**Worked example: searching crystals with the rock-salt structure for a target net spin moment per atom**

Here is a search problem. Which of these 9 crystals with the rock-salt structure has a net spin moment per atom of 1.012 μB to within 0.060 μB? We answer it with GPAW 26.7.0 at the r2SCAN level, one candidate after another. For each candidate, the mean nearest-neighbour distance is known from earlier calculations and is shown in the table.

| candidate | mean nearest-neighbour distance (Å) |
|---|---|
| MnS | 2.61 |
| VCl | 2.68 |
| FeS | 2.50 |
| CoH | 1.85 |
| CoO | 2.11 |
| MnO | 2.24 |
| NiO | 2.10 |
| FeSe | 2.63 |
| FeO | 2.14 |

To choose the next candidate, we use a trend from earlier results for crystals with the rock-salt structure: where the mean nearest-neighbour distance is larger, the net spin moment per atom is mostly larger too. The first candidate is MnS. Its net spin moment per atom comes out as 2.487 μB. Since the result exceeds the target, the next candidate has a smaller mean nearest-neighbour distance. This is CoH (1.85 Å), which gives 0.718 μB. Since the result is too low, NiO comes next. Its mean nearest-neighbour distance of 2.10 Å is larger. The calculation gives 1.000 μB. This crystal fits the target, and the search is done.